The task is to find the pressure at which InTe (rock salt) has a density of 6.86 g/cm³, within 0.03 g/cm³. I use PBE+D3 calculations in CP2K 2026.2 for it. The available runs cover 0, 1, 2, 3 and 4 GPa, with nothing in between.

My first run is at 0 GPa. It gives 6.58 g/cm³.
At this point the result is too low, and pressure raises the density. That points to 2 GPa, and the run there gives 6.86 g/cm³.
That is within the tolerance, and the search stops here.